The volume per atom of NiRu3 (P-6m2) is to be brought to 13.26 Å³, within 0.03 Å³, by choosing the biaxial strain in the (0001) plane. Each run is a PBEsol calculation in Quantum ESPRESSO. We may carry out runs at 0, +1, +2 and +3 % and at no intermediate or additional settings.

The first run, at 0 %, gives 12.72 Å³. At present the value is too low. It is known that stretching a crystal usually gives it more volume, so the search moves to +1 %. This gives 12.90 Å³.

A linear estimate from the last two runs puts the target near +3.0 %. We take the closest setting, +3 %, and obtain 13.25 Å³. That lies within the tolerance, and the search is complete after three runs.

For reference, all of the runs are set out below in the order in which they were made.

```
strain (%)	volume per atom (Å³)
0	12.72
1	12.90
3	13.25
```